We determine at what strain along [100] under uniaxial stress the band gap of K2S2ClO4F (Pm) comes to 2.64 eV within a tolerance of 0.01 eV. The calculations are carried out with HSE06@PBE in GPAW 26.7.0. The crystal structures were taken from an earlier relaxation with PBEsol. Within the present set of calculations, the setting can take only the values -3, -2, -1 and 0 %, and values in between are not accessible.

A first calculation at 0 % gives a value of 2.77 eV. With the first run placed at the outermost setting and its result above the target, every remaining candidate lies on one side. The next step is -1 %, and it gives 2.70 eV. Drawing a straight line through the two most recent results, we estimate that the target is reached near -1.9 %. We therefore run at -2 %, the closest available setting, and obtain 2.64 eV. With this value inside the tolerance, the search is complete after three runs.